Here we have 9 crystals that contain lithium. We want one whose band gap is 5.65 eV, give or take 0.09 eV. The runs use HSE06 in VASP, one candidate at a time. Before these calculations, all structures had been relaxed with PBE.

We start from the mean atomic mass, which is known for all candidates:

\begin{tabular}{lrr}
\hline
candidate & structure & mean atomic mass (u) \\
\hline
Na3Li4AgS4 & P-43m & 28 \\
LiPtClO6 & P312 & 37 \\
NaLiTa2O4 & P-3m1 & 57 \\
Li2Al2SeS3 & Pm & 30 \\
Li2Zn2AsP & R3m & 42 \\
Li3PS4 & I-42m & 23 \\
NaLi2ZrCuSe4 & P-42m & 56 \\
LiSbSe2 & P2\_1/m & 72 \\
Li3VO4 & Pmn2\_1 & 17 \\
\hline
\end{tabular}

The mean atomic mass helps us here. In earlier results for crystals that contain lithium, crystals with a higher mean atomic mass mostly had a smaller band gap.

The first candidate is Li2Zn2AsP. Its band gap comes out as 1.76 eV. The value is below the target. Next comes Li3VO4, whose mean atomic mass is lower at 17 u. The result is 5.59 eV. The result is close enough to 5.65 eV, and the search stops here.